I searched for the biaxial strain in the (001) plane at which the density of B3Sb2As (Imm2) is 6.047 g/cm³, give or take 0.010 g/cm³, using PBEsol in VASP 6.6.1. Only -1.5, -0.75, 0, +0.75 and +1.5 % are available as settings for these runs.

At +1.5 %, the first result was 5.795 g/cm³. With the current value too low, and given that stretching a crystal usually lowers its density, the sensible next step was +0.75 %. It produced 5.855 g/cm³. A linear estimate from the last two runs gives about −1.65 %. Running at −1.5 %, the nearest setting available, gave 6.042 g/cm³. That was close enough, so the search ended after three runs.